Among 9 crystals that contain sulfur, the aim is to find one whose bulk modulus equals 47.4 GPa to within 1.0 GPa. Candidates are calculated one after another with PET-OMat-S+D3(BJ) in UPET. The following table reports the mean nearest-neighbour distance of each candidate from earlier calculations.

```
candidate	structure	mean nearest-neighbour distance (Å)
ZrSn3Se5S3	Pm	2.63
Ga2TeS	P-6m2	2.48
HfSn2S6	C2/m	2.56
Na4Se5S	Cm	2.60
BiSbSe2S	Cm	2.77
Li2S	antifluorite	2.41
In4Se3S	R3m	2.63
Zn2TeS	P3m1	2.41
W2MoSe3S3	Cm	2.44
```

Within crystals that contain sulfur, earlier results link a larger mean nearest-neighbour distance to a smaller value of bulk modulus in most cases. The candidates are chosen accordingly. The calculation for Ga2TeS, taken first, yields 27.1 GPa. Too low a value calls for a smaller mean nearest-neighbour distance, so Li2S (2.41 Å) follows. It gives 46.8 GPa. This crystal fulfils the condition, which concludes the search.